### Matching a target shear modulus within a set of crystals that contain calcium

The aim of this numerical experiment is to find, among 15 crystals that contain calcium, one whose shear modulus is 27.7 GPa within 2.0 GPa. The shear modulus is calculated with PBEsol in the unnamed plane-wave code, one candidate at a time. For each candidate, the formation energy is already known from previous calculations, as the table shows.

```
candidate,structure,formation energy (eV/atom)
Ba2SrCaCu4Bi4,C2/m,-0.532
Ca3PbF8,Pm-3m,-3.534
Ca6SiSnN2,Fm-3m,-0.790
CaGe3Se2S2,P4/mmm,-0.683
CaZrAl2O6,P4/mmm,-3.014
Ca2Mg4TeS5,C2/m,-1.580
CaSeO4,Cmcm,-1.726
Sr3Ca4La,Im-3m,0.072
Ba2Na4SrCaBi4,C2/m,-0.715
CaLi2,P6_3/mmc,-0.020
SrCaRu2O6,P4/mmm,-1.805
Ca2ClF3,R3m,-3.548
CaMgBiF,P4/nmm,-1.759
Ca3SiTe,P-6m2,-0.778
Ca2LiReO6,Fm-3m,-2.339
```

In earlier results for crystals that contain calcium, those with a higher formation energy have mostly shown a lower shear modulus, and the selection of candidates relies on this.

The calculation for SrCaRu2O6, the first candidate, yields 72.1 GPa. This is too high, so the next candidate should have a higher formation energy. We choose CaLi2, whose formation energy is -0.020 eV/atom, and obtain 8.4 GPa. The straight line through the last two results hits the target near -0.561 eV/atom in formation energy. Of the crystals left, Ba2SrCaCu4Bi4 is nearest, with -0.532 eV/atom. It comes out at 29.3 GPa. The crystal therefore matches the target within the tolerance and is the one the search was looking for.